Here we want to know what strain along [11-20] under uniaxial stress brings the band gap of ScIn3O6 (R3) to 2.255 eV, within a tolerance of 0.007 eV. Each step is a calculation with LDA using VASP 6.6.1. Keep in mind that runs can only be done at the following settings: -2, -1, 0, +1 and +2 %.

To begin, a run at −1 % yields 2.278 eV. This value is above the target, and one point alone does not show the direction to move. A second run at 0 % gives 2.270 eV. Next, we draw a straight line through the last two points. It meets the target near +1.9 %, so we run at +2 %, the closest setting, and get 2.190 eV. The target lies between the results at 0 % and +2 %, so the next run is at +1 %, between the two. It gives 2.233 eV. The search ends without a match. The target of 2.255 eV lies between the results for 0 % and +1 %, which are neighbouring settings, but neither result is within the tolerance. The closer one is 0 %, with 2.270 eV. A straight line between the two results reaches the target at about +0.4 %.